This search determines the biaxial strain in the (001) plane that brings the in-plane stress of Cd4Te2SeS (Pm) to -1.701 GPa, within 0.200 GPa. Calculations use PBEsol and are performed in GPAW 26.7.0. Runs are available only at the following settings: -2.4, -1.2, +1.2 and +2.4 %.

Starting at +1.2 %, the result is 0.793 GPa. The current result is too high. It is known that more stretching needs more tensile stress. Accordingly, -2.4 % is chosen next. Result: -1.613 GPa. This meets the target within the tolerance, which concludes the search.